**NiCl2 (R-3m): choice of pressure for a target density**

At what pressure does the density of NiCl2 (R-3m) reach 4.114 g/cm³, within 0.020 g/cm³? Calculations with PBE+D3(BJ) in VASP answer this. Runs are available only at 0, 1.5, 3 and 4.5 GPa.

The first calculation is done at 0 GPa. It gives 3.670 g/cm³. A value that is too low calls for a change of setting. It is known that pressure raises the density. This points to 1.5 GPa. With 1.5 GPa, the value is 3.853 g/cm³. The last two points, joined by a straight line, meet the target at about 3.6 GPa. The closest setting on offer is 3 GPa. There the value is 3.990 g/cm³. A straight line through the last two runs reaches the target at about 4.4 GPa. The nearest available setting is 4.5 GPa. It gives 4.102 g/cm³. That is within the allowed distance from 4.114 g/cm³. The search is complete.